Which of the crystals with the antifluorite structure meets a set minimum optical phonon frequency

Which of 10 crystals with the antifluorite structure has a minimum optical phonon frequency of 251.9 cm⁻¹, within 10.0 cm⁻¹? To answer this, PET-OMAD-S calculations in UPET were run for one candidate at a time.

The mean nearest-neighbour distance of each candidate was known from earlier calculations and is listed below.

```json
[
  {"candidate": "Rb2Se", "mean nearest-neighbour distance (Å)": 3.44},
  {"candidate": "Li2O", "mean nearest-neighbour distance (Å)": 1.98},
  {"candidate": "In2Ag", "mean nearest-neighbour distance (Å)": 2.84},
  {"candidate": "Al2Ru", "mean nearest-neighbour distance (Å)": 2.51},
  {"candidate": "Rb2Te", "mean nearest-neighbour distance (Å)": 3.65},
  {"candidate": "Mg2Si", "mean nearest-neighbour distance (Å)": 2.74},
  {"candidate": "Be2B", "mean nearest-neighbour distance (Å)": 1.97},
  {"candidate": "Rb2S", "mean nearest-neighbour distance (Å)": 3.32},
  {"candidate": "Li2Sn", "mean nearest-neighbour distance (Å)": 2.80},
  {"candidate": "Cd2Si", "mean nearest-neighbour distance (Å)": 2.76}
]
```

The choice of candidates followed a trend seen in earlier results for crystals with the antifluorite structure: where the mean nearest-neighbour distance was larger, the minimum optical phonon frequency was mostly lower.

The first calculation, for Li2O, returned 441.9 cm⁻¹. Too high. A larger mean nearest-neighbour distance was sought, and Cd2Si, at 2.76 Å, gave 104.2 cm⁻¹. From the last two points, a straight line gave about 2.42 Å for the mean nearest-neighbour distance at the target. Al2Ru, with 2.51 Å, was nearest among those left and gave 277.0 cm⁻¹. Linear estimate of the mean nearest-neighbour distance at the target: about 2.55 Å. Nearest remaining candidate: Mg2Si (2.74 Å). Result: 256.1 cm⁻¹. This was the crystal sought, and the search for 251.9 cm⁻¹ ended after four runs.